Runs with EAM in LAMMPS were carried out on AuPd2 (Cmcm) to find the pressure that gives a lattice parameter a of 3.9522 Å, within 0.0030 Å. The choice of setting is confined to 0, 2, 4 and 8 GPa, as runs cannot be performed anywhere else.

A first run was made at 2 GPa, giving 3.9359 Å.

It is known that pressure usually shortens the lattice parameters. As the current value is too low, 0 GPa is chosen for the next run, and a value of 3.9505 Å is obtained.

The tolerance is met, so the search is ended here.